Selection among crystals that contain magnesium by volume per atom

Problem: which of 15 crystals that contain magnesium has a volume per atom of 14.80 Å³ within 0.60 Å³? The volume per atom is calculated one candidate at a time with PET-OMAD-S in UPET 0.3.1.

The mean atomic mass of each candidate is already known and is listed below.

| candidate | mean atomic mass (u) |
|---|---|
| MgCd2SeS2 (P3m1) | 65.37 |
| MgBeCdS3 (P3m1) | 40.32 |
| Mg5ZnO6 (C2/m) | 23.57 |
| Mg4ZrN4 (P-43m) | 27.16 |
| Mg2Cd2HgTeSe4 (C2) | 91.75 |
| MgGeC2N4 (C2/m) | 22.12 |
| Mg3ZnSe2S2 (Cm) | 45.04 |
| MgZn3W4N8 (C2/m) | 66.74 |
| MgH2 (rutile) | 8.77 |
| MgBe (Pmma) | 16.66 |
| Mg6SiSn2 (Immm) | 45.70 |
| MgZnGe2As4 (I-4) | 66.83 |
| Mg2Zn3Hg3S8 (P3m1) | 68.94 |
| Mg3ZnSe3S (Cm) | 50.91 |
| MgPbS2 (P4/mmm) | 73.91 |

Earlier results for crystals that contain magnesium show that those with a higher mean atomic mass mostly have a larger volume per atom. This guides the choice of the next candidate. The first run, on Mg3ZnSe3S, yields 24.27 Å³. Since the value lies above the target, MgBe is chosen for its lower mean atomic mass of 16.66 u. It yields 14.59 Å³. With this result the crystal matches the target of 14.80 Å³ within the tolerance, and the search stops.